A wanted shear modulus among crystals that contain magnesium: work so far

My aim is a crystal among 12 crystals that contain magnesium with a shear modulus of 16.9 GPa, give or take 2.0 GPa. I run MACE-MPA-0 calculations in MACE 0.3.16 for one candidate after another.

I start from earlier calculations, which give the volume per atom for every candidate:

```
candidate	volume per atom (Å³)
MgCd2CuO4 (P3m1)	14.38
Mg3Zn2O5 (R-3m)	9.86
Mg3Zn2HgO6 (C2)	13.10
MgZnGeO4 (I2_12_12_1)	12.63
Mg2TeS (R3m)	28.71
Sr2MgMoO6 (Fm-3m)	12.81
MgAs2O6 (P-42_1m)	10.30
MgAlIn3CdO8 (R3m)	12.93
Mg9ZnCd2O12 (C2/m)	10.35
MgCo6Sn6 (P6/mmm)	16.24
MgHfAl2O6 (P-3m1)	10.66
Mg3ZnCd4O8 (P1)	14.43
```

To choose the next candidate, I relied on earlier results for crystals that contain magnesium: in these, a larger volume per atom mostly comes with a lower shear modulus.

First I calculated MgAlIn3CdO8, and the shear modulus is 54.4 GPa. Since the result is too high, I moved to Mg3ZnCd4O8, whose volume per atom is larger at 14.43 Å³. The result is 30.0 GPa. The value is above the target. I therefore chose MgCo6Sn6, with its larger volume per atom of 16.24 Å³, and got 46.4 GPa. For MgCo6Sn6 the value moved the wrong way, contrary to what the rule of thumb suggests. So the volume per atom does not decide everything, and I carry on. Since the result is too high, I moved to Mg2TeS, whose volume per atom is larger at 28.71 Å³. The result is 15.6 GPa. This meets the target: Mg2TeS gives 15.6 GPa, after four runs in total.